**Screening crystals that contain aluminium for a target formation energy**

Which of 11 crystals that contain aluminium has a formation energy of -1.060 eV/atom, to within 0.020 eV/atom? The formation energy is calculated with PBE in VASP, one candidate at a time.

We begin with the volume per atom of each candidate, known from previous calculations and set out below.

| candidate | structure | volume per atom (Å³) |
|---|---|---|
| AlGaSe3 | C2/m | 23.07 |
| Al4CoCu | R-3m | 15.68 |
| AlGaPN | P222_1 | 15.53 |
| AlGa2InSb4 | P-4m2 | 31.67 |
| Al4AsPO3 | P-6m2 | 14.57 |
| La3Ti3Al2C2 | P4mm | 20.42 |
| HfAl | P4/mmm | 18.84 |
| AlTlBi2 | P4/mmm | 29.24 |
| HoAl9Fe2 | P6/mmm | 16.40 |
| Al4GaSbP4 | Cm | 22.47 |
| Al2In3As4P | R3m | 26.44 |

Previous results for crystals that contain aluminium suggest that a larger volume per atom generally accompanies a higher formation energy. The choice of candidate is guided by this.

The search opens with HfAl, which gives -0.350 eV/atom. Too high, so a smaller volume per atom is wanted. We take Al4AsPO3 (14.57 Å³), which yields -1.051 eV/atom. With this result we have found the crystal sought, and the search ends.